To find which of 12 crystals of space group Imm2 that contain carbon has a bulk modulus of 96.82 GPa within 9.00 GPa, candidates are calculated one at a time with PET-OMat-S in UPET. The table below lists the volume per atom of every candidate, taken from earlier calculations.

```
candidate  volume per atom (Å³)
HfTi4C2N3                 10.34
SiGeC14                    7.11
TaNbMoC3                  11.05
Ta5VC3N3                  11.60
MoSi2C3                   11.32
Si2GeSnC2                 15.41
Ge2Sn3C                   24.61
Hf2VCN2                   11.09
HfTaNbC3                  11.68
Ta5NbC3N3                 11.88
Si9C                      18.00
Ta2W2CN3                  10.74
```

Earlier results for crystals of space group Imm2 that contain carbon show that those with a larger volume per atom mostly have a lower bulk modulus. This guides the choice of the next candidate.

First, HfTi4C2N3 is calculated. Its bulk modulus is 254.45 GPa.

To bring the value down, a crystal with a larger volume per atom is chosen: Si9C, at 18.00 Å³. It gives 97.05 GPa.

Since the value is within the tolerance, this crystal is the answer, and no further crystals need to be checked.